**Adjusting the strain along [010] under uniaxial stress to set the uniaxial stress of TaNbO5 (Pmn2_1)**

In this section, the strain along [010] under uniaxial stress was sought at which the uniaxial stress of TaNbO5 (Pmn2_1) reached -1.623 GPa to within 0.300 GPa. The runs were made with MACE-MPA-0 in MACE 0.3.16. No settings other than -1, -0.5, +0.5 and +1 % could be used for the runs.

The search began at -1 %, where the value came out at -2.364 GPa.

The current result was too low. As more stretching needs more tensile stress, the setting was moved to -0.5 %, where the value came out at -1.068 GPa. The search ended without success. Between the neighbouring settings -1 % and -0.5 % the result crossed the target of -1.623 GPa, but both values lay outside the tolerance. The nearer of the two was -0.5 %, at -1.068 GPa, and a straight line between them gave about -0.71 % for the target.